Finding a wanted elastic constant C12 among crystals with the wurtzite structure

The task is to find, among 11 crystals with the wurtzite structure, one with an elastic constant C12 of 58.7 GPa, to within 2.0 GPa. Each candidate needs its own PET-OMat-S calculation in UPET.

The table below lists the volume per atom of each candidate, taken from earlier calculations.

| candidate | volume per atom (Å³) |
|---|---|
| InSb | 36.5 |
| BP | 11.8 |
| CdTe | 36.4 |
| GaN | 11.8 |
| InP | 26.4 |
| BSb | 18.4 |
| CdS | 26.2 |
| ZnTe | 29.6 |
| CdO | 17.1 |
| AlSb | 30.2 |
| GaSb | 30.0 |

Earlier results for crystals with the wurtzite structure show that a larger volume per atom mostly goes with a lower elastic constant C12. We use this to choose the next candidate.

1. You start with ZnTe, which gives 31.2 GPa.
2. The result lies below the target. You move to a smaller volume per atom and pick BSb (18.4 Å³), which yields 45.4 GPa.
3. To raise the value, you take BP, with a smaller volume per atom (11.8 Å³), and obtain 59.6 GPa.

The value is close enough to 58.7 GPa, so this crystal is the answer.